# The biaxial strain in the (10-10) plane at which Ga2AsP (P3m1) attains a prescribed volume per atom

This search seeks the biaxial strain in the (10-10) plane for which the volume per atom of Ga2AsP (P3m1) equals 21.036 Å³ within 0.040 Å³. All runs are PBEsol calculations in VASP 6.6.1. Only the settings -3, -2, -1 and 0 % are available for calculation.

At -2 %, the first run yields 20.721 Å³. The search has so far given a value that is too low. We used the fact that stretching a crystal usually gives it more volume to choose the next setting. That setting is 0 %. The result is 21.323 Å³.

Drawing a straight line through the last two runs gives about -1.0 %. At -1 %, the nearest available setting, the result is 21.019 Å³. This is within the tolerance. The search is complete.

The table below summarizes the runs described above in their original sequence.

```
strain (%)  volume per atom (Å³)
-2                        20.721
0                         21.323
-1                        21.019
```